Finding the shear strain between [11-20] and [0001] that gives SiC (P3m1) a wanted band gap

The aim is to find the shear strain between [11-20] and [0001] at which SiC (P3m1) has a band gap of 1.666 eV, to within 0.007 eV. Runs are made with LDA (VWN) in FLEUR MaX-R8.1. The crystal structures were relaxed beforehand with HSE06, a different method from the one used for these values. Only the following settings can be run: 0, +0.75, +1.5 and +2.25 %.

We start at 0 % and obtain 1.702 eV.

First run: extreme setting, value too high. Only the settings on one side remain, so +0.75 % comes next. Result: 1.664 eV. The result falls within the tolerance. No further runs are needed.